Aim: a crystal among 12 bismuth-doped crystals with a substitution energy of 7.116 eV, within 0.200 eV. Method: PBEsol in VASP 6.6.1, one candidate at a time.

Before starting, I collect the known change in volume per atom of each candidate from earlier calculations in a table.

```
candidate    crystal structure                      defect  change in volume (%)
Mg3Cu2As2Te             P4/mmm  Bi-doped, cell of 32 atoms                   0.6
Cd4Te3Se                 P-43m  Bi-doped, cell of 32 atoms                   1.4
ScTe                 NiAs type  Bi-doped, cell of 36 atoms                   1.7
Ba2TiSnO6                 Amm2  Bi-doped, cell of 40 atoms                   3.1
Sn2TeS                    R-3m  Bi-doped, cell of 28 atoms                   0.4
Al2AsP                     R3m  Bi-doped, cell of 52 atoms                   1.2
Si5SnC6                     R3  Bi-doped, cell of 48 atoms                   1.1
ZnAu2SnTe4               I-42m  Bi-doped, cell of 32 atoms                   0.9
Zr3SiGe2N8                Imm2  Bi-doped, cell of 28 atoms                   2.7
Cs3Sb2Cl9                 P321  Bi-doped, cell of 28 atoms                   0.9
Hf3N4                    Fd-3m  Bi-doped, cell of 28 atoms                   2.0
K2Sn2O3                  I2_13  Bi-doped, cell of 28 atoms                  -0.2
```

Earlier results for bismuth-doped crystals show that those with a larger change in volume per atom mostly have a higher substitution energy. I use this to guide the choice of the next candidate. My first calculation is for Bi-doped Cd4Te3Se. It gives 2.094 eV. Since the result falls short of the target, I choose Bi-doped Ba2TiSnO6, with a larger change in volume per atom of 3.1 %. It yields 7.222 eV. The result is close enough to 7.116 eV, so this crystal is my answer.